# Finding the biaxial strain in the (0001) plane that gives RbPb2PBr2 (P-6m2) the wanted strain normal to the plane

At which biaxial strain in the (0001) plane does the strain normal to the plane of RbPb2PBr2 (P-6m2) reach 0.54 %, within 0.10 %? I answer this question with RPBE calculations in SIESTA. I can only run the calculation at the following settings: -2, -1, +1 and +2 %.

My first run is at -2 %. The result is 1.17 %. My result is too high at this point. Since a crystal that is stretched in a plane usually gets thinner across it, the next setting should be -1 %. It gives 0.60 %. That meets the tolerance, and the search is complete.